The question is at which strain along [1-100] under uniaxial stress the band gap of HfSeS (P3m1) reaches 0.303 eV, within 0.001 eV. We answer it with LDA calculations in GPAW. Keep in mind that the calculations are available at -0.75, 0, +0.75 and +1.5 % and at no other settings.

We start at +1.5 %. This gives 0.307 eV.

Starting from an extreme setting, the first result was too high. Settings on that side are exhausted by definition, so we move inward to +0.75 %. The result there is 0.305 eV.

A straight line through the last two runs reaches the target at about 0.00 %. The nearest available setting is 0 %, which gives 0.303 eV.

This falls inside the tolerance, so no further runs are needed. In total the search took three runs.